Exercise: at which share of Ge replaced by Si does the volume per atom of Ge3SnO8 (C2/m) reach 9.98 Å³, within 0.06 Å³? We answer this with calculations using r2SCAN in VASP. The runs can be done at 0, 33.3, 66.7 and 100 %. No other settings are possible.

First, a run at 66.7 %. This gives 9.17 Å³. Too low. With one point we cannot tell which way to move. So we try 100 %. The result is 8.78 Å³.

We moved away from the target. We turn around and try 33.3 %. The result is 9.59 Å³. Draw a straight line through the last two results. It meets the target near 1 %. We run at 0 %, the closest setting. The result is 10.01 Å³. This is within the tolerance, so the search ends.